Adjusting strain along [0001] under uniaxial stress to reach a chosen band gap for IrTe6Br3 (R-3c)

The question is at what strain along [0001] under uniaxial stress the band gap of IrTe6Br3 (R-3c) reaches 1.18 eV, to within 0.01 eV. It is answered by calculations with r2SCAN+rVV10 in VASP 6.6.1. The set-up allows -0.75, 0, +0.75 and +1.5 % only, so any answer has to come from one of these.

At 0 % the calculation returns 1.27 eV.

As the value is too high and a single run gives no direction, the next run is at -0.75 %. It comes out at 1.31 eV.

The last two runs, joined by a straight line, point to roughly +1.69 %. Running at +1.5 %, the nearest available, gives 1.18 eV.

Inside the tolerance, so no further runs are needed. Three runs in all.

Summary of the runs, in chronological order:

| strain (%) | band gap (eV) |
|---|---|
| 0 | 1.27 |
| -0.75 | 1.31 |
| 1.5 | 1.18 |